# Nb5N6 (P6_3/mcm): finding the biaxial strain in the (11-20) plane that gives the wanted mean nearest-neighbour distance

Here we look for a biaxial strain in the (11-20) plane that brings the mean nearest-neighbour distance of Nb5N6 (P6_3/mcm) to 2.156 Å. The tolerance is 0.001 Å. The runs use PET-MAD-S 1.6 in UPET. Only a fixed set of settings can be run: -2, -1, 0, +1 and +2 %.

The first run, at 0 %, gives 2.151 Å. The last value was too low. Since stretching a crystal usually moves its atoms apart, the right move is toward +1 %. The result there is 2.154 Å. From the last two runs, a linear estimate puts the target at about +1.7 %. We take +2 %, the closest available. It gives 2.156 Å. Good, that is within the tolerance. No more runs are needed.